At which biaxial strain in the (0001) plane does the volume per atom of AlInP2 (P3m1) reach 23.29 Å³, within 0.03 Å³? Calculations with PBE+D3 in Quantum ESPRESSO 7.5 answer this. The available runs use -0.5, 0, +0.5 and +1 %, and nothing lies in between.

The first run, at 0 %, gives 23.11 Å³.

So far the value is too low. We know that stretching a crystal usually gives it more volume. This points to +0.5 % as the next setting, and it yields 23.28 Å³.

That is close enough to the target of 23.29 Å³, and the search ends here.